**Target volume per atom of ScAg (CsCl type) and the share of Ag replaced by Cu that yields it**

We search for the share of Ag replaced by Cu at which the volume per atom of ScAg (CsCl type) reaches 17.4 Å³ within 0.1 Å³, using PBEsol calculations in VASP 6.6.1. The available settings are limited to 0, 25, 50, 75 and 100 %.

At 100 %, the first calculation yields 16.6 Å³. The result at the extreme setting lies below the target, which leaves settings on a single side. Of these, 75 % is the next to run, and it returns 17.4 Å³. This value is within the tolerance, which ends the search.